At which share of Ge replaced by C does the volume per atom of Ge (diamond) come to 13.34 Å³, within 0.50 Å³? The question was answered with PBEsol calculations carried out in VASP 6.6.1. Runs are available at 0, 37.5, 50, 87.5 and 100 % and at no other settings, which means the setting in question can only be one of these.

The initial run is made at 87.5 % and gives 7.08 Å³. As the result is too low and the direction of change is not yet known, the next run is placed at 37.5 %, which yields 14.30 Å³. Drawing a straight line through the two most recent points puts the target at roughly 44 %, and the run at 50 %, the nearest available setting, yields 11.88 Å³. Although 13.34 Å³ falls between the results of the adjacent settings 37.5 % and 50 %, neither lies within the tolerance, so the search ends without a match. The best available setting is 37.5 %, giving 14.30 Å³, and interpolating linearly between the two results gives about 42 %.